Adjusting biaxial strain in the (0001) plane to obtain a given band gap for ZnS (P6_3mc)

Aim: the biaxial strain in the (0001) plane that brings the band gap of ZnS (P6_3mc) to 2.374 eV, within 0.010 eV. Method: PBEsol in SIESTA 5.4.2. For the structures, I used those obtained earlier by relaxation with r2SCAN. My calculations are restricted to the settings -1.2, 0, +1.2 and +2.4 %, so I cannot evaluate any value in between.

My first calculation is at 0 %, with a result of 2.338 eV. The value is below the target, and one run does not show the direction. A second run at +1.2 % gives 2.198 eV. Since the last step moved away from the target, I turn to -1.2 %. The result is 2.368 eV. That meets the target of 2.374 eV within the tolerance, and the search ends after three runs.